**Setting the transverse strain of MnCo4Ni3 (P-4m2) with the strain along [001] under uniaxial stress: a worked example**

Here is our question. At which strain along [001] under uniaxial stress does the transverse strain of MnCo4Ni3 (P-4m2) reach -0.29 %, within 0.07 %? We answer it with MACE-MPA-0 calculations in MACE. Only the following settings can be chosen for a run: -2, -1, +1 and +2 %.

At -1 %, the first calculation yields 0.37 %. The current value is too high. Here the physics helps, since a crystal that is stretched in one direction usually shrinks across it. The next setting is therefore +2 %. It gives -0.66 %. Draw a straight line through the last two runs. It reaches the target at about +0.9 %. The nearest available setting is +1 %, which gives -0.34 %. The result is close enough to the target of -0.29 %. We can stop the search now.